# Locating the biaxial strain in the (100) plane at which Zr3Si5C8 (P-4) reaches the wanted volume per atom

This search fixes the biaxial strain in the (100) plane for which Zr3Si5C8 (P-4) reaches a volume per atom of 12.359 Å³, give or take 0.008 Å³. Calculations: MS2, VASP. The only settings we can calculate are 0, +0.5, +1 and +1.5 %.

We start at +1.5 % and get 12.521 Å³. So far the value is too high, and stretching a crystal usually gives it more volume. This points to +0.5 % as the next setting. It gives 12.417 Å³.

We fit a straight line to the last two runs, which hits the target near -0.06 %. The run at 0 %, closest to that, gives 12.360 Å³. The value is close enough to 12.359 Å³, so the search closes after three runs.

Below, every run from this note appears in the order of execution.

```
strain (%)  volume per atom (Å³)
1.5                       12.521
0.5                       12.417
0                         12.360
```